This search identifies, among 15 crystals of four elements, a crystal whose volume per atom equals 22.05 Å³ within 0.60 Å³, calculating one candidate at a time (PET-OMat-S+D3(BJ), UPET 0.3.1). Known values of mean atomic mass for all candidates are given below.

```
candidate    structure  mean atomic mass (u)
TaNb2PO10          P-4                    40
ZnPbNCl           P3m1                    81
BaSrTi2O6         Amm2                    42
CuBiSCl2          Cmcm                    75
Y2ScInN4          C2/m                    49
SiGePb2N4         P3m1                    71
SiH9C3Cl        P2_1/m                     8
Al2InAsP2        I-4m2                    51
Zn2Cd4Se5S          Cm                    84
W3MoSeS7            Pm                    79
AlGa9In2N12       P31m                    44
GaInSbAs          P3m1                    95
BaTi2PbO6        Fm-3m                    54
MgCdSn2P4          I-4                    62
La2LuAl3O9        Cmmm                    45
```

For crystals of four elements, earlier results link a higher mean atomic mass mostly to a larger volume per atom. This guides the selection.

The first candidate, SiH9C3Cl, gives 10.85 Å³.

This is too low, so a crystal with a higher mean atomic mass follows: Y2ScInN4 (49 u), giving 13.17 Å³.

Too low. A higher mean atomic mass is needed, so ZnPbNCl (mean atomic mass 81 u) is calculated, giving 22.45 Å³.

With this result, the crystal matching 22.05 Å³ is found.